This section determines, by PBE calculations in VASP, the share of N replaced by P for which the lattice parameter a of Hf5CN4 (I4/m) is 7.23 Å, within 0.05 Å. No settings other than 0, 25, 50, 75 and 100 % are accessible to calculation.

The search begins at 50 %, where the result is 7.67 Å. With the value too high and the trend unknown, the next run is placed at 25 %, giving 7.44 Å. A linear estimate from the last two runs places the target near 2 %. The closest available setting is 0 %, which gives 7.21 Å. As this is within the tolerance of the target value, no further runs were made. The search required three runs.